Finding the thickness of a film with (101) faces at which Ta2Co (I4/mcm) reaches a target mean nearest-neighbour distance

For Ta2Co (I4/mcm), the thickness of a film with (101) faces is varied until the mean nearest-neighbour distance comes to 2.5030 Å, within 0.0040 Å. The calculations use PET-MAD-S 1.6 in UPET. Only the settings 3.9, 5.8, 7.7 and 9.7 Å are available for runs.

At 3.9 Å, the result is 2.4141 Å. Too low at the extreme setting, so the next run moves inward. At 7.7 Å the result is 2.4885 Å. Not yet far enough. The search continues to 9.7 Å, where the result is 2.5011 Å. That meets the target of 2.5030 Å. Search complete.